# On the pressure required for a target lattice parameter c in LuCrO3 (Pnma)

For LuCrO3 (Pnma), the pressure is sought at which the lattice parameter c comes to 5.0536 Å, with a tolerance of 0.0050 Å. Each run uses PBEsol as implemented in VASP. The available runs are restricted to the settings 0, 3, 6 and 9 GPa.

Starting at 0 GPa, the calculation returns 5.0957 Å. It is known that pressure usually shortens the lattice parameters. With the present value too high, the appropriate next setting is 6 GPa, and it gives 5.0416 Å. The results at 0 GPa and 6 GPa enclose the target. A run at the intermediate setting 3 GPa gives 5.0681 Å. No available setting reproduces the target of 5.0536 Å within the tolerance. It lies between the results for the neighbouring settings 3 GPa and 6 GPa, of which 6 GPa is closer, with 5.0416 Å. Linear interpolation between the two gives about 4.6 GPa.